The aim is to find, among 14 crystals that contain lithium, a crystal whose maximum zone-centre phonon frequency without LO shift is 429.36 cm⁻¹ to within 10.00 cm⁻¹. Candidates are calculated one after another using PET-OMAD-S in UPET 0.3.1. The mean nearest-neighbour distance of each candidate is known from earlier calculations and is listed below.

| candidate | structure | mean nearest-neighbour distance (Å) |
|---|---|---|
| Li6WSiO8 | Pm | 1.78 |
| LiAuSe | P4/mmm | 2.48 |
| LiBe2Ge2 | P4/nmm | 2.38 |
| LiY3Mg3Ag2 | Amm2 | 2.90 |
| LiMgP | Pnma | 2.56 |
| Li6ZnCu | P-6m2 | 2.71 |
| Li2TlBiCl6 | Fm-3m | 2.96 |
| LiYTe2 | R-3m | 3.00 |
| LiAgS2 | Pnnm | 2.44 |
| LiMg4As3 | P-6m2 | 2.65 |
| LiAg | I4_1/amd | 2.77 |
| LiAl2Pt | Heusler | 2.61 |
| LiYAuP2 | Pmmm | 2.54 |
| LiGa3 | Cu3Au type | 2.82 |

Among crystals that contain lithium, a larger mean nearest-neighbour distance has in earlier results mostly gone together with a lower maximum zone-centre phonon frequency without LO shift. The search makes use of this tendency. LiMg4As3 is calculated first. Its maximum zone-centre phonon frequency without LO shift is 493.96 cm⁻¹. The result is too high, so a crystal with a larger mean nearest-neighbour distance is taken next: LiAg, with a mean nearest-neighbour distance of 2.77 Å. It gives 362.28 cm⁻¹. On a linear estimate from the last two results, a mean nearest-neighbour distance of roughly 2.71 Å is required. The nearest remaining candidate is Li6ZnCu, at 2.71 Å, which yields 431.20 cm⁻¹. This crystal therefore meets the requirement, and the search concludes after three runs.